For SiGe3C2 (P3m1), the pressure that gives a volume per atom of 16.211 Å³, within 0.040 Å³, is sought with GFN1-xTB calculations in tblite. Runs can be made at 0, 1, 2 and 3 GPa and at no other settings.

Starting at 0 GPa gives 16.555 Å³. Because pressure lowers the volume per atom, a value that is too high points to 2 GPa. That setting gives 15.919 Å³. The last two runs, joined by a straight line, point to about 1.1 GPa. 1 GPa is the closest available and gives 16.206 Å³. The result lies within tolerance, and the search is complete after three runs.